This search aims to identify, among 13 crystals that contain phosphorus, one whose density equals 6.453 g/cm³ within 0.100 g/cm³. The density of each candidate is computed individually with PET-MAD-S 1.6 in UPET.

The table below gives the known mean atomic mass of every candidate.

```
candidate	structure	mean atomic mass (u)
Y2AlP3	P-6m2	50
Al2In2As3P	Pm	67
In4P3N	R3m	71
Mg2Cu2AsP	P-6m2	47
AlGa3In2P6	P3m1	54
ZnAl2P2I2	C2	62
TaNb2P3	P3m1	77
Sc2PBr	P4/mmm	50
ZnSiP2	Ama2	39
Ge3Sn3P8	P-6	59
SiGe2P4	P2_1/m	42
TaNbMoP3	Amm2	77
Ga2InB3As2P4	P1	47
```

Earlier results show a trend for crystals that contain phosphorus: those with a higher mean atomic mass mostly have a higher density. Candidates are chosen with this in mind.

The first crystal taken up is Ga2InB3As2P4, and its density is found to be 4.497 g/cm³. As the value is too low, a candidate with a higher mean atomic mass is selected, namely ZnAl2P2I2, with 62 u. Its result is 3.778 g/cm³. Contrary to the rule of thumb, the calculation for ZnAl2P2I2 moved the result away from the target. The mean atomic mass is thus not all that matters, and further candidates are examined. To bring the result up, a candidate with a higher mean atomic mass is needed. The next calculation is for TaNb2P3, with a mean atomic mass of 77 u, and gives 6.477 g/cm³. This lies within the tolerance, and the crystal is accordingly the one being looked for.